The goal is a mean nearest-neighbour distance of 3.06 Å, within 0.01 Å, for Bi2Te3 (R-3m). The setting to adjust is the share of Te replaced by Se, and each run uses PBE+D3(BJ) in the unnamed plane-wave code. For this exercise, the available settings are limited to 0, 16.7, 50, 83.3 and 100 %.

We start at 83.3 % and obtain 2.94 Å. Next, to find out which way to move from a value that is too low, we run at 16.7 %: 3.06 Å. With this, the result is within the tolerance and we stop after two runs.